Which of 11 crystals that contain titanium has a longitudinal speed of sound of 7.96 km/s, within 0.10 km/s? We calculate the longitudinal speed of sound with PET-OMat-S in UPET, one candidate at a time. The table below lists the mean atomic mass of each candidate, which is already known.

| candidate | mean atomic mass (u) |
|---|---|
| HfTiNbMoO8 (P2) | 45.3 |
| ZrTiNb2B8 (Cmmm) | 34.3 |
| TiTaW2Si4 (Pmm2) | 88.6 |
| Ti2Mo2CN3 (P3m1) | 42.7 |
| TiV2Fe3 (P-3m1) | 52.9 |
| TiTaSi2Ge2 (F222) | 71.7 |
| Ti2Ni2PtSi (P2_1/m) | 72.7 |
| Ti6CrGeC4 (P-6m2) | 38.3 |
| TiNbAl2Ru4 (R-3m) | 74.9 |
| TiNb2Mo3 (P4/mmm) | 86.9 |
| HfTiCuP3 (Pmm2) | 63.8 |

Among crystals that contain titanium, earlier results suggest that the longitudinal speed of sound is mostly lower when the mean atomic mass is higher. The search makes use of this trend.

First, we calculate TiNb2Mo3. The result is 5.07 km/s. Since the result is below the target, we look for a lower mean atomic mass. TiV2Fe3, at 52.9 u, gives 6.09 km/s. Too low. The next choice is Ti6CrGeC4, with a lower mean atomic mass of 38.3 u, and it yields 7.99 km/s. With a result this close to 7.96 km/s, this crystal is the answer, found after three runs.